Which pressure brings the lattice parameter c of Nb3WO8 (Cmmm) to 5.6415 Å, within 0.0050 Å, can be answered with r2SCAN calculations in VASP, and that is what was done here. Keep in mind that the available settings are limited to 0, 3, 6, 9 and 12 GPa.

Starting at 12 GPa, the calculation yields 5.5887 Å. Because pressure usually shortens the lattice parameters, a result that is too low points toward 9 GPa. Running that setting gives 5.6128 Å. From a straight line through the last two runs, the target should be met at around 5.4 GPa. The closest setting is 6 GPa, and it gives 5.6382 Å. That falls within the tolerance, so no further runs are needed.

Here is the full list of runs, in the same order as I went through them above.

| pressure (GPa) | c (Å) |
|---|---|
| 12 | 5.5887 |
| 9 | 5.6128 |
| 6 | 5.6382 |